Matching a prescribed electron affinity within a set of films that contain nitrogen

The question is which of 12 films that contain nitrogen has an electron affinity of 3.564 eV, within 0.090 eV. I calculate the electron affinity for one candidate at a time with PBE+D3 in SIESTA. All structures used here had first been relaxed with PBEsol. Before starting, I collect the known band gap of each candidate from earlier calculations in a table.

| candidate | crystal structure | film | band gap (eV) |
|---|---|---|---|
| ZnCdNCl(11-20) | R3m | 5.2 Å | 1.02 |
| MgSiN2(100) | Pna2_1 | 5.3 Å | 2.50 |
| AlGaInN3(001) | P2_1 | 9.8 Å | 1.74 |
| AlN(10-10) | wurtzite | 8.1 Å | 2.66 |
| MgGeN2(010) | Pna2_1 | 13.3 Å | 2.29 |
| ZnGeN2(11-20) | R3m | 9.5 Å | 0.39 |
| Si2GeN4(010) | P2_1/m | 7.4 Å | 1.02 |
| InAlN2(11-20) | P3m1 | 9.9 Å | 1.14 |
| Ga4BN5(10-10) | – | 14 Å, B at the surface | 1.97 |
| Mg2SiSnN4(100) | I-4 | 9.4 Å | 0.16 |
| AlGa4N5(10-10) | – | 14 Å, Al at the surface | 1.81 |
| AlBN2(11-20) | R3m | 8.5 Å | 2.36 |

I guide the choice by a trend seen in earlier results for films that contain nitrogen: those with a larger band gap mostly have a smaller electron affinity.

The first candidate is Si2GeN4(010), which gives 4.684 eV.

The value is above the target. I move to MgGeN2(010), whose band gap is larger (2.29 eV), and obtain 3.010 eV.

A straight line through the last two results puts the target at a band gap of about 1.87 eV. Among the remaining candidates, AlGa4N5(10-10) comes nearest (1.81 eV). It gives 3.547 eV.

This crystal is the one I was looking for, so the search ends here.